## Finding the biaxial strain in the (0001) plane that gives Ti2AlN (P6_3/mmc) a prescribed volume per atom

The question to be answered is at which biaxial strain in the (0001) plane the volume per atom of Ti2AlN (P6_3/mmc) reaches 12.69 Å³, within 0.03 Å³. It is answered by calculations with PBEsol in VASP. Only a limited set of settings is available for the calculations, namely -3, -2, -1 and 0 %.

The search is begun at 0 %, where 12.88 Å³ is found.

The next setting is fixed by the observation that stretching a crystal usually gives it more volume. As the present value is too high, the run is made at -2 %. It gives 12.52 Å³.

A straight-line estimate from the last two runs gives approximately -1.1 %. The nearest possible setting, -1 %, is taken, and a value of 12.70 Å³ results.

This value is accepted, as it lies within the tolerance of the target.